The task is to find the pressure that brings the minimum direct gap of AlBN2 (P-6m2) to 2.724 eV within 0.010 eV. To this end, calculations were performed with MS2 in VASP. Structural relaxation had been carried out in advance with PBE+D3(BJ), and the resulting geometries were used as given. The runs are restricted to 0, 0.5, 1, 1.5 and 2 GPa, and no other settings are available.

The initial run was made at 0 GPa and produced 2.781 eV. The first run used the setting at one end of the range, and its value came out too high. That leaves only the settings on one side, so 1 GPa is tried next. It gives 2.669 eV. A linear estimate from the last two results places the target at about 0.51 GPa. The run was made at 0.5 GPa, the closest setting available, and yielded 2.721 eV. The search is therefore complete, having required three runs in total.